### The biaxial strain in the (0001) plane required for a given band gap of MoSeS (P-6m2)

For MoSeS (P-6m2), the biaxial strain in the (0001) plane is sought at which the band gap equals 0.715 eV, within 0.040 eV. Calculations with GLLB-SC, carried out in GPAW, provide the answer. These calculations start from structures that had been relaxed with PBE+D3(BJ). Calculations can be performed only at the following settings: 0, +1, +2 and +3 %.

The initial run is made at 0 %. It gives 0.953 eV.

The first run used a setting at one end of the available range, and its result was too high. Only settings on one side therefore remain, and the next run uses +2 %, which gives 0.464 eV.

A straight line through the last two runs reaches the target at about +1.0 %. The nearest available setting is +1 %, which gives 0.697 eV.

It agrees with the target of 0.715 eV within the tolerance, which concludes the search.